Among 11 crystals of space group Pmna, the one with a lattice parameter a of 5.03 Å, within 0.10 Å, was sought by calculating one candidate after another with PBEsol in the unnamed code. The candidates are listed below together with their mean atomic mass, known in advance.

| candidate | mean atomic mass (u) |
|---|---|
| Nb2Co2CuAg | 79.2 |
| HgTe5 | 139.8 |
| Al5CuO8 | 23.3 |
| ZrTiTa2W2 | 144.8 |
| In3Ru2Pb | 125.6 |
| InSb | 118.3 |
| CdTe5 | 125.1 |
| ZnTe5 | 117.2 |
| GeSb | 97.2 |
| SnSb | 120.2 |
| Y2MnCo2Ni | 68.2 |

Since earlier results for crystals of space group Pmna mostly pair a higher mean atomic mass with a larger lattice parameter a, candidates were chosen with this in mind. The search begins with GeSb, which gives a lattice parameter a of 5.55 Å. To bring the value down, the search moves to a lower mean atomic mass and takes Nb2Co2CuAg (79.2 u), which gives 5.00 Å. This is the crystal that was sought, and the search ends here.